**Matching a wanted maximum zone-centre phonon frequency without LO shift within crystals that contain zinc**

Candidates: 11 crystals that contain zinc. Target maximum zone-centre phonon frequency without LO shift: 673.51 cm⁻¹, within 20.00 cm⁻¹. Method: PBEsol in VASP 6.6.1, one candidate at a time. Known values of the bulk modulus, from earlier calculations, are as follows:

| candidate | structure | bulk modulus (GPa) |
|---|---|---|
| CaZn3O4 | P3m1 | 120 |
| ZnHgS2 | R3m | 67 |
| ZnSiCS | P3m1 | 137 |
| Zn3CdS4 | P3m1 | 72 |
| ZnInPS | R3m | 68 |
| ZnGa2O4 | spinel | 191 |
| ZnTe | zinc blende | 51 |
| MgZnSe2 | Pmn2_1 | 56 |
| SrZnAsF | P4/nmm | 60 |
| ZrZn2In | P4/mmm | 105 |
| MgZn2CdTe4 | Pm | 43 |

Among crystals that contain zinc, a higher bulk modulus mostly goes with a higher maximum zone-centre phonon frequency without LO shift. Earlier results show this. The choice of candidate follows it.

1. The first candidate is ZrZn2In. Its maximum zone-centre phonon frequency without LO shift comes out at 220.43 cm⁻¹.
2. This undershoots. The search turns to ZnGa2O4, whose bulk modulus is higher at 191 GPa. The result is 685.48 cm⁻¹.

This crystal meets the target of 673.51 cm⁻¹. The search stops.